## The mean nearest-neighbour distance of crystals that contain nitrogen and the selection of a candidate

We looked for a crystal with a mean nearest-neighbour distance of 2.217 Å, within 0.010 Å, among 11 crystals that contain nitrogen. Each candidate was calculated in turn with PET-MAD-S 1.6 in UPET 0.3.1.

The mean atomic mass of each candidate was already known and is listed in the following table.

```
candidate   structure  mean atomic mass (u)
MgCuNCl         I-4m2                 34.33
HfSi4GeN8          P1                 33.97
Al3InN4          P3m1                 31.47
Li2Pd3SN8        R-3m                 34.09
HfTi5N6         P-6m2                 41.82
Ga2SbN            R3m                 68.80
Zr2Ti3N5         C2/m                 39.61
YScAl2N4         R-3m                 30.48
ZrTaNb2N4        Pmm2                 64.25
Al3In2Sb4N        R3m                 81.16
Hf2TaNbN4       P-6m2                 85.86
```

Previous results had indicated that, among crystals that contain nitrogen, a higher mean atomic mass usually meant a larger mean nearest-neighbour distance, and candidates were chosen with this in view. A first calculation, for HfTi5N6, gave a mean nearest-neighbour distance of 2.138 Å. As the value was below the target, ZrTaNb2N4 was calculated next, having a higher mean atomic mass, 64.25 u. It gave 2.215 Å. This crystal was therefore the one sought, and the search ended after two runs.